## Finding the pressure that gives NbP (I4_1md) its target volume per atom

We want the pressure at which the volume per atom of NbP (I4_1md) comes to 16.03 Å³, give or take 0.03 Å³. Calculations with optB88-vdW in SIESTA 5.4.2 should tell us. We can run the calculations at 0, 2.5, 5 and 7.5 GPa and at no other settings.

We start at 0 GPa and get 16.25 Å³. So far the result is too high. We know that pressure lowers the volume per atom, so that points to 5 GPa as the next setting. It gives 15.83 Å³. From the last two runs, a linear estimate lands at about 2.6 GPa. The closest setting we can use is 2.5 GPa. Result: 16.03 Å³. The search ends here, since this is within the tolerance. Total: three runs.